Question: at which biaxial strain in the (0001) plane does the basal-plane lattice thermal conductivity at 300 K of Al2O3 (R-3c) reach 30 W/(m K), within 1 W/(m K)? We answer this with PBEsol calculations in VASP 6.6.1. Only the settings -2, -1, 0, +1 and +2 % are available for runs.

We start at 0 %. The result is 34 W/(m K). We are above the target. With one point the direction is unclear, so the next run is at +2 %. It yields 26 W/(m K).

A linear estimate from the last two points puts the target near +1.0 %. We run +1 %, the closest setting. It gives 30 W/(m K). This value is close enough to the target of 30 W/(m K). The search took three runs.